Searching crystals of space group R-3m for a target minimum direct gap

A minimum direct gap of 0.336 eV is wanted, within 0.060 eV. The candidates are 11 crystals of space group R-3m. Each is calculated in turn, with LDA (VWN) in FLEUR MaX-R8.1. Before these calculations, the structures had been relaxed with r2SCAN+D3(BJ).

The table below gives the known mean atomic mass of every candidate.

```
candidate,mean atomic mass (u)
SnS2,60.9
GaS,50.9
AlTe,77.3
ZrS2,51.8
HfS2,80.9
Bi2Te2S,141.0
Bi2S3,102.8
Tl2O,141.6
La2GeI2,120.8
CdBr2,90.7
Bi2TeSe2,140.7
```

It has been found for crystals of space group R-3m that, where the mean atomic mass is higher, the minimum direct gap is mostly smaller. This guides the search. For Bi2S3, taken first, a minimum direct gap of 0.600 eV is found. The value is too high. The next candidate, La2GeI2, has a higher mean atomic mass (120.8 u). For it, 0.335 eV is obtained. The crystal sought has therefore been found.